The aim is to find, among 8 crystals that contain carbon, one with a formation energy of −0.19 eV/atom within 0.02 eV/atom. Candidates are calculated one by one using PBE in GPAW.

The candidates and their volume per atom, as found in earlier calculations, are as follows.

```
candidate	structure	volume per atom (Å³)
Ge3Pb2C3	P3m1	17.584
Si4Ge5Sn2C	P3m1	22.446
Ge3Sn7C2	P3m1	28.724
SiGePbC	R3m	20.493
Si5GeSnC5	R3	12.946
Si8Ge7C	Pm	20.526
Li2YB2C	I4/mmm	12.879
LuYIr6BC3	P-6m2	13.192
```

In earlier results for crystals that contain carbon, crystals whose volume per atom is larger mostly have a formation energy that is higher as well. This trend steers the search.

1. First, Si8Ge7C is calculated, giving 0.15 eV/atom.
2. Too high. The next choice is LuYIr6BC3, whose volume per atom of 13.192 Å³ is smaller, and it yields −0.08 eV/atom.
3. As the value exceeds the target, a crystal with a smaller volume per atom is chosen next. This is Li2YB2C, at 12.879 Å³, and the result is −0.20 eV/atom.

As this falls within the tolerance, the search ends with this crystal after three runs.